### Screening crystals that contain mercury for a given shear modulus

Target: a shear modulus of 20.62 GPa, within 0.40 GPa. Candidates: 9 crystals that contain mercury. Each is calculated in turn with SevenNet-0 in SevenNet 0.13.0.

The mean nearest-neighbour distance of each candidate is known from earlier calculations. The table lists them.

```
candidate	mean nearest-neighbour distance (Å)
Cd10Hg2Te10SeS (P1)	2.787
Cd3Hg3Se2S4 (Cm)	2.604
Zn3CdHgS5 (R3m)	2.407
MgCd4HgSe3S3 (Cm)	2.580
Mg7HgTe2S6 (P3m1)	2.513
Hg5Se2S3 (Cm)	2.621
ZnHg2S3 (P3m1)	2.473
LaNiHgSi (Cmmm)	2.561
MgZn4Hg3S8 (Pm)	2.416
```

For crystals that contain mercury, earlier results indicate that the shear modulus is mostly lower where the mean nearest-neighbour distance is larger. The search uses this to decide which candidate to try.

Run 1 is MgCd4HgSe3S3. Its shear modulus comes out as 14.41 GPa.

This is too low. The next candidate is ZnHg2S3, whose mean nearest-neighbour distance is smaller, at 2.473 Å. It gives 15.17 GPa.

Below the target. A smaller mean nearest-neighbour distance is needed, so Zn3CdHgS5 comes next, with 2.407 Å. Its result is 20.67 GPa.

This is the one that was looked for, with the target of 20.62 GPa met.